## Tuning the density of LaYSiGeO7 (P1) by biaxial strain in the (010) plane

Goal: a density of 4.388 g/cm³ for LaYSiGeO7 (P1), within 0.008 g/cm³, set by biaxial strain in the (010) plane. All runs are MACE-MPA-0 calculations in MACE 0.3.16. The available settings are limited to 0, +1.2, +2.4 and +3.6 %. No other values can be run.

The first run, at 0 %, gives 4.545 g/cm³. Stretching a crystal usually lowers its density. As the value is too high, +2.4 % is the next setting to try. It gives 4.439 g/cm³.

A straight-line estimate gives about +3.6 %. The nearest setting, +3.6 %, yields 4.386 g/cm³. That meets the target within the tolerance. The search stops here after three runs.